Screening crystals of space group I-4 for a target shear modulus

Task: among 13 crystals of space group I-4, find one with a shear modulus of 60.8 GPa ± 2.0 GPa. Each candidate is calculated separately with r2SCAN in GPAW 26.7.0.

The formation energy of each candidate is known from earlier calculations:

| candidate | formation energy (eV/atom) |
|---|---|
| NaGa2AgSe4 | −0.77 |
| Be2SiGeP4 | −0.40 |
| AlCuHg2Se4 | −0.52 |
| GeSnS4 | −0.44 |
| Be2SiGeAs4 | −0.28 |
| Ga4SiGeSe2 | −0.33 |
| Al4SeC2S | −0.67 |
| Be2GeSnP4 | −0.31 |
| NaAl2AgSe4 | −0.97 |
| InTlAg2S4 | −0.42 |
| In2CdSe4 | −0.74 |
| Ga4Ge2SeS | −0.37 |
| In4SeC2S | 0.00 |

Guide for the choice: in earlier results for crystals of space group I-4, the shear modulus was mostly higher where the formation energy was higher.

NaAl2AgSe4 comes first and gives 13.4 GPa. The value falls short of the target, so the next candidate has a higher formation energy. InTlAg2S4, at −0.42 eV/atom, gives 13.2 GPa. InTlAg2S4 gives a result further from the target than its formation energy would suggest. The formation energy is not all that counts, and the search goes on. Since that is too low, Be2SiGeAs4, with a higher formation energy of −0.28 eV/atom, is next. Result: 60.6 GPa. This crystal is the one sought, and the search ends here.